Using SIESTA 5.4.2 with revPBE, we looked for the biaxial strain in the (001) plane at which YNiBi (half-Heusler) attains a maximum zone-centre phonon frequency without LO shift of 169.20 cm⁻¹, accepting results within 0.60 cm⁻¹. Runs are available at -3, -1.5, 0, +1.5 and +3 % and at no other settings.

A first run at -1.5 % returns 184.48 cm⁻¹. The result is above the target, but from one run the direction to take is unclear. A run at -3 % gives 191.21 cm⁻¹. The linear estimate based on the last two runs is about +1.9 %. Running at +1.5 %, the nearest setting on offer, gives 169.34 cm⁻¹. That result lies within the tolerance, and no further runs were needed. The search took three runs in total.